The search runs over 16 point defects in crystals that contain titanium. The target defect formation energy is 4.980 eV, within 0.200 eV. One candidate at a time gets a PBE calculation in GPAW 26.7.0.

From earlier calculations, we already know the outward shift of the neighbours of each candidate. Here they are.

```
candidate   crystal structure                                                      defect  mean outward shift of neighbours (Å)
Ti3MnO8                P6_3mc                   O vacancy (site 2 of 4), cell of 23 atoms                                  0.15
TiTaRe2               Heusler                                Ti vacancy, cell of 31 atoms                                  0.00
TiTa3C4                  Pmmm           Ti-on-Ta antisite (site 1 of 2), cell of 32 atoms                                 -0.01
TiWC                     P3m1                                Ti vacancy, cell of 26 atoms                                  0.07
HfTiGa4                 I-4m2  Ga vacancy (next to 6 Ga, 4 Hf and 2 Ti), cell of 23 atoms                                 -0.05
Hf2Ti2P3                   R3         Hf vacancy (next to 6 P and 3 Ti), cell of 27 atoms                                 -0.04
TiTaSi4                P2_1/m                  Si vacancy (site 4 of 4), cell of 23 atoms                                 -0.03
Ti6Al16Ir7              Fm-3m           Ti-on-Ir antisite (site 2 of 2), cell of 29 atoms                                  0.06
TiSiC2                 P6_3mc                                Si vacancy, cell of 31 atoms                                  0.70
Ti4Si3Ge                 Fmmm        Si vacancy (next to 4 Si and 8 Ti), cell of 31 atoms                                 -0.02
TiCoSi2Ge2                R3m                 Si vacancy (10-fold site), cell of 23 atoms                                 -0.04
ZrTiPb2O6                Amm2         O vacancy (next to 1 Ti and 1 Zr), cell of 29 atoms                                  0.15
Hf2Ti3NbC6               C2/m   C vacancy (next to 2 Hf, 1 Nb and 3 Ti), cell of 23 atoms                                  0.07
TiTaNbC3                 P3m1                                Ti vacancy, cell of 23 atoms                                  0.06
Hf2TiC3                 P-3m1                                Ti vacancy, cell of 23 atoms                                  0.09
Ti2SnC               P6_3/mmc                         Ti-on-Sn antisite, cell of 32 atoms                                  0.00
```

Earlier results for point defects in crystals that contain titanium show a trend. Those with a larger outward shift of the neighbours mostly have a higher defect formation energy. We use this to guide the choice. We calculate the Ti-on-Ir antisite in Ti6Al16Ir7 first and get 3.407 eV. Too low. We move to the O vacancy in Ti3MnO8, whose outward shift of the neighbours is larger at 0.15 Å. That gives 3.147 eV. The rule of thumb fails for the O vacancy in Ti3MnO8. Its result is further from the target. The outward shift of the neighbours is only part of the picture. We fell short. So we pick the Si vacancy in TiSiC2, which has a larger outward shift of the neighbours of 0.70 Å. The result is 4.904 eV. That result falls inside the tolerance. The search ends here with this crystal, after three runs.